Calculations with PBE in GPAW 26.7.0 were made, one candidate at a time, to find which of 8 crystals with the Heusler structure that contain cobalt had a shear modulus of 47 GPa within 1 GPa.

Each candidate's formation energy, known from previous calculations, is shown in the table below.

| candidate | formation energy (eV/atom) |
|---|---|
| Ta2CoMo | −0.1415 |
| MgFeCo2 | 0.0645 |
| Al2CoCu | −0.3609 |
| CoRu2Sn | 0.1611 |
| Al2CoPt | −0.7433 |
| Al2CoNi | −0.5920 |
| Al2CoRu | −0.6183 |
| CdFeCo2 | 0.2420 |

For crystals with the Heusler structure that contain cobalt, a higher formation energy had mostly gone with a lower shear modulus in earlier results, and this was used to decide which candidate to try.

MgFeCo2 came first and gave a shear modulus of 67 GPa. The value was above the target. A higher formation energy was needed, and CdFeCo2, at 0.2420 eV/atom, gave 47 GPa. That result was within the tolerance, and the search among the crystals ended with this one.